At which pressure does the lattice parameter c of NbMoN2 (P-3m1) reach 5.694 Å, within 0.003 Å? Calculations with WC in SIESTA 5.4.2 answer this. Calculations can be done at 0, 5, 10 and 15 GPa and at no other setting.

The first run, at 0 GPa, gives 5.732 Å. It is known that pressure usually shortens the lattice parameters. With the current value too high, the search continues at 10 GPa, which yields 5.695 Å. The result lies close enough to 5.694 Å, so the search stops after two runs.